We look for a band gap of 1.526 eV, within 0.090 eV, among 11 crystals that contain sulfur. Each candidate is calculated in turn with PBE+D3(BJ) in Quantum ESPRESSO 7.5. All structures used here come from an earlier relaxation with PBEsol.

Below, the candidates are listed with their known mean atomic masses.

| candidate | structure | mean atomic mass (u) |
|---|---|---|
| AgBiS2 | R-3m | 95.2 |
| Mg3Se2S | Imm2 | 43.8 |
| AlGaIn2S6 | P-6m2 | 51.9 |
| BaSrPb2S6 | I-42m | 83.2 |
| Cd3Se2S | Imm2 | 87.9 |
| Mg8Cd2TeSeS8 | Pm | 44.1 |
| Zn2Cd4Se3S3 | P3m1 | 76.1 |
| ZnS | P6_3mc | 48.7 |
| Na6SO5 | P3 | 20.8 |
| InAuS2 | P3m1 | 94.0 |
| Mg5Cd2Hg3TeSeS8 | Pm | 70.6 |

Earlier results for crystals that contain sulfur show that those with a higher mean atomic mass mostly have a smaller band gap. This guides the choice of the next candidate.

We start with Zn2Cd4Se3S3. Its band gap comes out as 0.782 eV. Since the value lies below the target, we take AlGaIn2S6, whose mean atomic mass is lower at 51.9 u. Its result is 0.412 eV. AlGaIn2S6 does not follow the rule of thumb: its result is further from the target. Other factors besides mean atomic mass play a part, so we go on. Since the value lies below the target, we take Na6SO5, whose mean atomic mass is lower at 20.8 u. Its result is 1.478 eV. That matches the target 1.526 eV within the tolerance, and the search ends after three runs.